One at a time, 8 crystals of space group P-3m1 are calculated with WC in GPAW until one reaches a minimum direct gap of 1.906 eV, within 0.050 eV. Before these calculations, all structures had been relaxed with PBE.

Known mean atomic masses of the candidates:

| candidate | mean atomic mass (u) |
|---|---|
| SrCd2P2 | 74.88 |
| Sc2GaInO6 | 37.04 |
| AlGaCu2O4 | 35.97 |
| Al2GaInO6 | 33.45 |
| Lu2GaInO6 | 63.05 |
| CsCu3S2 | 64.61 |
| K2PdC2 | 41.73 |
| Pb3SeS2 | 127.45 |

The choice draws on earlier results for crystals of space group P-3m1: there, a higher mean atomic mass usually comes with a smaller minimum direct gap. Candidate one is SrCd2P2, at 0.580 eV. A lower mean atomic mass should raise the result, so Al2GaInO6 (33.45 u) follows and gives 2.547 eV. Drawing a straight line through the two latest points gives a mean atomic mass near 46.95 u, so K2PdC2 (41.73 u) is next. It gives 1.387 eV. The last two results, joined by a straight line, place the target at a mean atomic mass of about 38.03 u. Sc2GaInO6, at 37.04 u, is nearest and gives 1.938 eV. That matches the target of 1.906 eV, so this is the crystal sought. The search ends after four runs.